**Selection of crystals that contain magnesium by band gap**

This search looked among 13 crystals that contain magnesium for one with a band gap of 1.515 eV, within 0.200 eV. Candidates were calculated one after another using r2SCAN in VASP 6.6.1. The table below lists the formation energy of the candidates, taken from earlier calculations.

| candidate | structure | formation energy (eV/atom) |
|---|---|---|
| Mg2Ag4GeSnSe8 | C2 | −0.569 |
| Li2MgSnSe2S2 | Pc | −1.179 |
| MgHfAl2O6 | R32 | −3.314 |
| MgGeSbAs | Ama2 | −0.168 |
| MgMn6GeSn5 | P6mm | −0.038 |
| Y2Mg3Bi4 | P-43m | −0.494 |
| MgCu2GeTe4 | I-4 | −0.332 |
| MgCdSi2As4 | I-4 | −0.316 |
| Y2Mg3Ag5 | Amm2 | −0.081 |
| YMg2NbO6 | Cc | −3.155 |
| Mg4PbBi2P2 | P4/mmm | −0.261 |
| MgZnCd2Se4 | Imm2 | −0.936 |
| MgZnAl4O8 | F-43m | −3.137 |

In earlier results for crystals that contain magnesium, those with a higher formation energy mostly had a smaller band gap, and this trend guided the search.

1. MgCu2GeTe4 was taken as the first candidate. Its band gap was 0.160 eV.
2. To raise the value, a lower formation energy was needed. Li2MgSnSe2S2, with a formation energy of −1.179 eV/atom, came next and gave 2.663 eV.
3. A straight line through the last two results put the target at a formation energy of about −0.791 eV/atom. Of the crystals left, MgZnCd2Se4 came nearest (−0.936 eV/atom), and it gave 1.554 eV.

The search ended here, since this crystal was the one being looked for.